Matching a desired longitudinal speed of sound across crystals that contain magnesium

We sought which of 10 crystals that contain magnesium has a longitudinal speed of sound of 4.545 km/s, within 0.080 km/s, calculating the longitudinal speed of sound one candidate at a time with PBE in SIESTA 5.4.2. The previously known mean atomic masses of the candidates are collected in the following table.

| candidate | structure | mean atomic mass (u) |
|---|---|---|
| LiMgPdSn | F-43m | 64.1 |
| Mg4GeSn | P4/mmm | 48.1 |
| MgAl | R-3m | 25.6 |
| MgCdNF | P3m1 | 42.4 |
| MgZnO2 | R-3m | 30.4 |
| Mg3GaAs | Pm-3m | 43.5 |
| Mg2AsH | P4/mmm | 31.1 |
| Mg3As2 | P-3m1 | 44.6 |
| MgAl | WC type | 25.6 |
| Mg4As2BrCl | P2/m | 45.3 |

Earlier results for crystals that contain magnesium show that those with a higher mean atomic mass mostly have a lower longitudinal speed of sound. This guides the choice among the candidates. A first calculation for MgZnO2 gives 7.723 km/s. Being too high, this led us to a candidate with a higher mean atomic mass, namely Mg4GeSn (48.1 u), for which the calculation gives 5.171 km/s. As the result is too high, LiMgPdSn was taken next because of its higher mean atomic mass, 64.1 u, and it gives 4.541 km/s. As this value agrees with 4.545 km/s within the tolerance, this is the crystal sought, and the search ends here.